# A survey of crystals of space group C222 that contain tin for a chosen mean nearest-neighbour distance

The aim is to identify one of 9 crystals of space group C222 that contain tin with a mean nearest-neighbour distance of 2.7450 Å, accurate to 0.0020 Å, and vdW-DF-cx calculations in SIESTA 5.4.2 are carried out candidate by candidate.

The mean atomic mass of every candidate is already known and is listed in the following table.

\begin{tabular}{lr}
\hline
candidate & mean atomic mass (u) \\
\hline
CoCuSn8 & 107 \\
NiAgSn8 & 112 \\
NiAuSn8 & 121 \\
NiCuSn8 & 107 \\
NiPdSn8 & 111 \\
CuAuSn8 & 121 \\
CoNiSn8 & 107 \\
CoAgSn8 & 112 \\
Si2SnO6 & 30 \\
\hline
\end{tabular}

Since earlier results for crystals of space group C222 that contain tin show that those with a higher mean atomic mass mostly have a larger mean nearest-neighbour distance, the mean atomic mass of each candidate offered a guide to where its mean nearest-neighbour distance would lie.

Calculated first, CoCuSn8 has a mean nearest-neighbour distance of 2.7106 Å.

Because the last value is too low, NiPdSn8 is chosen next for its higher mean atomic mass of 111 u, yielding 2.7376 Å.

The value lies below the target, which points to a candidate whose mean atomic mass is higher. For NiAgSn8, with 112 u, the result is 2.7458 Å.

This crystal is therefore the one that was sought, and the search ended there.